Determination of the biaxial strain in its plane at which NbReMo2S8 (single layer) attains a specified electron affinity

At which biaxial strain in its plane does the electron affinity of NbReMo2S8 (single layer) come to 4.596 eV, to within 0.020 eV? This is answered here by PBE calculations using SIESTA 5.4.2. Calculations are available only at the settings 0, +1, +2 and +3 %.

The first run, at +3 %, gives 4.905 eV. At the outermost setting used in the first run, the value came out too high, which leaves only the settings on one side. Of these, +2 % is taken next and gives 4.756 eV.

From a straight line through the two latest points, the target is expected at about +0.9 %. A run at +1 %, the nearest possible setting, gives 4.600 eV. The tolerance is met, and no further runs are needed. In all, three runs were made.